Searching tin-doped crystals for a target substitution energy

We searched 8 tin-doped crystals for a substitution energy of 2.535 eV (tolerance 0.200 eV), calculating one candidate after another with PBE in VASP 6.6.1.

From earlier calculations, the candidates have the following changes in volume per atom:

| candidate | crystal structure | defect | change in volume (%) |
|---|---|---|---|
| Ga3SbS4 | I4/mmm | Sn-doped, cell of 32 atoms | −0.205 |
| Ta2Si | I4/mcm | Sn-doped, cell of 24 atoms | 0.975 |
| MnPtSb | half-Heusler | Sn-doped, cell of 24 atoms | −0.347 |
| Ga2InAs3 | P3m1 | Sn-doped, cell of 36 atoms | 1.245 |
| TaAlO4 | I4_1md | Sn-doped, cell of 36 atoms | 2.933 |
| SrHfSb2Te2 | P4mm | Sn-doped, cell of 24 atoms | −0.152 |
| AlGaIn2O6 | P-6m2 | Sn-doped, cell of 40 atoms | 3.380 |
| Ba2TiNbO6 | P4/mmm | Sn-doped, cell of 40 atoms | 1.448 |

Going by earlier results for tin-doped crystals, candidates with a larger change in volume per atom should mostly have a higher substitution energy, so the choice is made on that basis.

First up is Sn-doped AlGaIn2O6: its substitution energy comes out at 4.590 eV. That is too high, so next is a crystal with a smaller change in volume per atom: Sn-doped Ba2TiNbO6, at 1.448 %. It gives 4.958 eV. Sn-doped Ba2TiNbO6 does not follow the rule of thumb: its result lies further from the target, so the change in volume per atom alone is not enough. We continued. As the result is too high, we proceed to Sn-doped SrHfSb2Te2, whose change in volume per atom of −0.152 % is smaller. The calculation gives 0.325 eV. From the last two runs, a linear estimate points to a change in volume per atom of about 0.611 %. Sn-doped Ta2Si, with 0.975 %, is closest among the rest and yields 2.485 eV. This crystal matches the target of 2.535 eV, and the search stops.